## Looking through crystals that contain arsenic for a set maximum zone-centre phonon frequency without LO shift

Here are 12 crystals that contain arsenic. We want one whose maximum zone-centre phonon frequency without LO shift comes to 789.78 cm⁻¹, within 10.00 cm⁻¹. Candidates are calculated one after another with PBE in VASP 6.6.1.

Earlier calculations already give the volume per atom of each candidate. The table below lists them.

| candidate | volume per atom (Å³) |
|---|---|
| Ga3AsPN (P3m1) | 18.7 |
| Ga2SbAs2P (Imm2) | 26.4 |
| Y4CdAs4S (R3m) | 32.6 |
| In5SbAs2P2 (Imm2) | 29.5 |
| CsAu3AsCl (P3m1) | 33.3 |
| LaNiIrAs2 (P4/nmm) | 18.4 |
| K2NaInAs2 (Ibam) | 30.3 |
| LiPd2As (Heusler) | 14.5 |
| AgAsS2 (R-3m) | 19.2 |
| Ga3As2P (I-4m2) | 22.7 |
| LiZr2AsO6 (P4/mmm) | 13.8 |
| Al5As4P (R3m) | 23.0 |

For crystals that contain arsenic, the volume per atom and the maximum zone-centre phonon frequency without LO shift tend to move in opposite directions. Earlier results show that a larger volume per atom mostly means a lower maximum zone-centre phonon frequency without LO shift. The search follows that hint.

We start with In5SbAs2P2. The calculation gives 297.25 cm⁻¹. That is too low, so the next candidate should have a smaller volume per atom. The choice is LiZr2AsO6, whose volume per atom is 13.8 Å³. It gives 784.97 cm⁻¹. That makes this crystal the answer. It took two runs to find it.